### Locating a crystal of a given ionisation energy among films that contain antimony

Among 12 films that contain antimony, we look for an ionisation energy of 5.057 eV, within 0.090 eV, and run PBEsol in Quantum ESPRESSO 7.5 on one candidate at a time. Previous calculations supply the band gap for each candidate, listed here.

| candidate | crystal structure | film | band gap (eV) |
|---|---|---|---|
| Ba2LaSbO6(010) | C2/m | 12.1 Å | 2.2 |
| ZnSb2O6(100) | P4_2/mnm | 9.4 Å | 1.5 |
| Ga3Sb2P(11-20) | P3m1 | 4.2 Å | 1.2 |
| In5Sb2As3(11-20) | R3m | 4.4 Å | 1.3 |
| Ga3In2SbAs4(100) | I-4m2 | 4.2 Å | 0.6 |
| Ga2InSb3(100) | Imm2 | 8.8 Å | 0.6 |
| Al2Ga4BiSbP4(11-20) | – | 8 Å, Bi at the surface | 0.8 |
| Al3Ga2Sb4As(11-20) | R3m | 8.6 Å | 0.7 |
| CaZn2SbAs(11-20) | P3m1 | 8.5 Å | 0.7 |
| Al3SbAsP(010) | Cm | 4.1 Å | 1.8 |
| Al2SbP(11-20) | P3m1 | 4.1 Å | 1.7 |
| NaSbO3(11-20) | R-3 | 8.0 Å | 1.9 |

Earlier work on films that contain antimony shows the ionisation energy mostly rising together with the band gap, so candidates with a larger band gap are expected to have a higher ionisation energy.

NaSbO3(11-20) comes first and gives 6.880 eV. Since the value lies above the target, we choose a smaller band gap and calculate Al2Ga4BiSbP4(11-20) (0.8 eV), which gives 4.834 eV. The result falls short of the target. We therefore pick Ga3Sb2P(11-20), whose band gap is larger at 1.2 eV, and obtain 5.074 eV. This crystal is the one the search looks for, so it ends here.